Selecting from crystals that contain oxygen by band gap

Among 11 crystals that contain oxygen, we look for a band gap of 0.468 eV, within 0.100 eV. The band gap of each candidate is calculated in turn, with PBE in CP2K. From earlier calculations we already know the formation energy of every candidate. These values are collected in the following table.

| candidate | formation energy (eV/atom) |
|---|---|
| Ba4Ti3SnO12 (R3m) | -2.846 |
| AlAu2PbO4 (P-3m1) | -1.016 |
| LuGaAg2O4 (P-1) | -1.680 |
| CsTeSeO6 (Imma) | -0.719 |
| YAlO3 (P3m1) | -2.973 |
| WSi2GeO8 (P3) | -1.912 |
| Sc2HfGeO7 (Cmc2_1) | -2.817 |
| Y2Si2O7 (C2/m) | -3.210 |
| Zr2HfTi2O10 (R-3m) | -3.140 |
| Sr2CrAgO4 (P4/mmm) | -1.812 |
| GaFeO3 (cubic perovskite) | -0.845 |

We can use what is known about crystals that contain oxygen. In earlier results, those with a higher formation energy mostly had a smaller band gap, and we choose the next candidate accordingly.

1. We start with YAlO3. Its band gap is 2.633 eV.
2. Too high. We therefore choose LuGaAg2O4, with a higher formation energy of -1.680 eV/atom, and obtain 1.035 eV.
3. A straight line through the last two results puts the target at a formation energy of about -1.221 eV/atom. Of the candidates left, AlAu2PbO4 comes nearest, with -1.016 eV/atom, and it gives 0.000 eV.

After three runs, the search ends without a match. The results so far, together with the rule that guided the search, place the wanted crystal at a formation energy between -1.680 eV/atom and -1.016 eV/atom, but none of the untried candidates falls in that range. The closest result was that of AlAu2PbO4, at 0.000 eV.